# Biaxial strain in the (001) plane required for a specified volume per atom in CdTe (zinc blende)

At which biaxial strain in the (001) plane does the volume per atom of CdTe (zinc blende) come to 34.7 Å³, within 0.1 Å³? Calculations with PBEsol in Quantum ESPRESSO 7.5 answer this. Calculations can be carried out for -2, -1, 0, +1 and +2 % only, and at no other setting.

The first run, at 0 %, gives 34.2 Å³.

The current value is too low. Since stretching a crystal usually gives it more volume, the next run uses +2 %. It gives 34.6 Å³.

This meets the target. Final setting: +2 %. Final value: 34.6 Å³. Runs used: two runs.